Which of 12 films that contain zinc has an ionisation energy of 5.205 eV, within 0.040 eV? We compute the ionisation energy one candidate at a time with PBEsol in GPAW. The table lists the band gap of each candidate, taken from earlier calculations.

| candidate | crystal structure | film | band gap (eV) |
|---|---|---|---|
| Zn3Se2O(110) | – | 12 Å, O at the surface | 0.44 |
| ZnCd3Se3S(010) | Cm | 4.2 Å | 2.32 |
| Zn2PI(11-20) | P3m1 | 6.1 Å | 2.07 |
| ZnSe(110) | zinc blende | 12.0 Å | 1.72 |
| Mg2ZnO3(10-10) | P-3m1 | 5.2 Å | 1.33 |
| ZnSiAs2(110) | I-42d | 4.0 Å | 1.17 |
| Zn6TeSe3S2(100) | C2 | 17.9 Å | 1.52 |
| Zn2TeSe(110) | – | 8 Å, Te at the surface | 1.66 |
| Mg3ZnO4(110) | P4/mmm | 6.3 Å | 2.35 |
| HfZnO3(11-20) | R3c | 10.6 Å | 2.90 |
| MgZn3SeS3(010) | Cm | 5.8 Å | 2.69 |
| Zn3TeSeS(11-20) | P3m1 | 6.0 Å | 1.84 |

Among films that contain zinc, a larger band gap has mostly gone with a higher ionisation energy in earlier results. The choice follows this.

The search begins with MgZn3SeS3(010), at 6.117 eV. Since the value is too high, we pick Zn6TeSe3S2(100) with its smaller band gap (1.52 eV) and obtain 5.485 eV. From a straight line through the last two points, the band gap should be near 1.00 eV. We choose ZnSiAs2(110), with 1.17 eV, and obtain 5.535 eV. Contrary to the rule of thumb, ZnSiAs2(110) moved the result away from the target. The band gap alone does not decide, and the search continues. Since the value is too high, we pick Zn3Se2O(110) with its smaller band gap (0.44 eV) and obtain 5.217 eV. The result is within tolerance, so this is the crystal sought, and the search ends after four runs.